We want to know the biaxial strain in the (001) plane for which the density of ScVAs3I3 (Pm) comes to 5.411 g/cm³ within 0.010 g/cm³. Calculations with PBE+D3(BJ), carried out in VASP 6.6.1, will tell us. Keep in mind that runs are available only at -2.4, -1.2, 0, +1.2 and +2.4 %, so the answer has to be one of these values.

Our first run is at −1.2 %, and it comes out at 5.327 g/cm³.

Our current result is too low, and we know that stretching a crystal usually lowers its density. This tells us which side of the range to search, and the next run, with −2.4 %, gives 5.409 g/cm³.

This meets the target of 5.411 g/cm³ within the tolerance, and the search is complete.